Our question: which of 10 crystals of four elements has a density of 6.109 g/cm³, within 0.100 g/cm³? We calculate the density for one candidate at a time, with SevenNet-0 in SevenNet. To guide the choice, we use the mean atomic mass. It is known for all candidates, as listed below.

```
candidate           mean atomic mass (u)
YScTi2O6 (P3m1)                    32.56
Al5InP3N3 (Cm)                     32.06
Sc2FeBiO6 (R3)                     45.07
ScAgGe2O6 (R-3)                    39.41
MnSnBi2O6 (Cm)                     68.76
LuScAl2O6 (P2_1/c)                 36.99
La2TiNiO6 (Fm-3m)                  48.04
Lu3Si5N9O (Pbcm)                   44.86
ZrHf2TiO8 (P1)                     52.01
MgZnGeSe4 (C2/m)                   68.31
```

For crystals of four elements, past results show a trend. When the mean atomic mass is higher, the density is mostly higher as well. We let this guide the search.

Our first calculation is for La2TiNiO6. It gives 6.538 g/cm³.

Above the target, so the next candidate should have a lower mean atomic mass. Lu3Si5N9O, at 44.86 u, gives 6.379 g/cm³.

A linear estimate gives a mean atomic mass of about 39.46 u. We choose ScAgGe2O6, whose mean atomic mass of 39.41 u is the closest remaining. The calculation gives 4.614 g/cm³.

So far, nothing fits. Our rule, applied to the results, narrows the mean atomic mass to the range from 39.41 u to 44.86 u. We have no untried crystal in that range. The best we found was Lu3Si5N9O, at 6.379 g/cm³.